To find which of 16 cadmium-doped crystals has a change in volume per atom within 0.200 % of 2.525 %, I calculated the candidates in turn with MACE-MPA-0, using MACE 0.3.16. Earlier calculations give the distance to the site's neighbours for each candidate, as follows:

| candidate | crystal structure | defect | mean distance to neighbours (Å) |
|---|---|---|---|
| Li7Sn2 | Cmmm | Cd-doped, cell of 36 atoms | 3.081 |
| LuCu2O4 | I4_1/a | Cd-doped, cell of 28 atoms | 2.214 |
| Nb3Bi | Pm-3n | Cd-doped, cell of 32 atoms | 2.993 |
| SiO2 | P3_221 | Cd-doped, cell of 54 atoms | 2.098 |
| Ga2CuAgSe4 | I-4 | Cd-doped, cell of 32 atoms | 2.684 |
| AlIn3As4 | P-43m | Cd-doped, cell of 32 atoms | 2.663 |
| ScVO4 | I4_1/a | Cd-doped, cell of 24 atoms | 2.288 |
| MnZn | CsCl type | Cd-doped, cell of 32 atoms | 2.708 |
| Al | hcp | Cd-doped, cell of 48 atoms | 2.923 |
| AlGaInAs3 | P3m1 | Cd-doped, cell of 24 atoms | 2.658 |
| AlCoCu | half-Heusler | Cd-doped, cell of 24 atoms | 2.501 |
| LiNbO3 | R-3 | Cd-doped, cell of 40 atoms | 2.314 |
| AlGaSbAs | P3m1 | Cd-doped, cell of 36 atoms | 2.735 |
| AlBiO3 | R3c | Cd-doped, cell of 40 atoms | 2.416 |
| In2CuAgTe4 | I-4 | Cd-doped, cell of 32 atoms | 2.854 |
| MgMnCr4Se8 | F-43m | Cd-doped, cell of 28 atoms | 2.781 |

From what we already know about cadmium-doped crystals, a smaller change in volume per atom usually comes with a larger distance to the site's neighbours. That guided the next pick.

The first crystal I calculated was Cd-doped MnZn, which gave 1.964 %. As the last result was too low, the search moved to a smaller distance to the site's neighbours and took Cd-doped AlGaInAs3 (2.658 Å), giving 2.280 %. That was too low. I tried Cd-doped AlCoCu next, with a distance to the site's neighbours of 2.501 Å, which is smaller, and found 2.648 %. That makes this the crystal I was after, matching 2.525 % closely enough.